We sought the biaxial strain in the (10-10) plane at which the volume per atom of FePd (R-3m) reaches 13.63 Å³, within 0.02 Å³, using PBE calculations in VASP 6.6.1. Runs can be carried out only at -3, -2, -1 and 0 %, with no intermediate settings.

The search starts at 0 % with a result of 13.92 Å³. It is known that stretching a crystal usually gives it more volume. As the value reached so far is too high, the search moves to the side this points to, where -2 % gives 13.64 Å³. This value is within the tolerance, so the search ends after two runs.